**Screening crystals that contain tantalum for a required density of states near the Fermi level**

Using LDA in Elk 10.4.9, we calculate the density of states near the Fermi level of 8 crystals that contain tantalum one by one until we find a value within 0.008 states/eV per atom of 0.550 states/eV per atom. Before these calculations, all structures had been relaxed with rev-vdW-DF2.

The candidates and their known mean atomic mass are listed below.

```
candidate          mean atomic mass (u)
TaMoTe4 (P-6m2)                  131.22
TaCrS4 (P-6m2)                    60.20
TaMoSe4 (P-6m2)                   98.80
TaWS4 (P-6m2)                     82.17
TaWTe2Se2 (P-6m2)                129.66
TaMoTeSe3 (P3m1)                 106.90
TaMoS4 (P-6m2)                    67.52
TaPtTe4 (P2/m)                   147.74
```

Earlier results for crystals that contain tantalum show that those with a higher mean atomic mass mostly have a higher density of states near the Fermi level. We use this to guide the choice of the next candidate. The first candidate is TaMoSe4, and its density of states near the Fermi level comes out at 0.441 states/eV per atom. Since the value is too low, the next choice is TaMoTe4, whose mean atomic mass of 131.22 u is higher. It yields 0.548 states/eV per atom. That meets the requirement, and this crystal is the one the search was after. The search took two runs.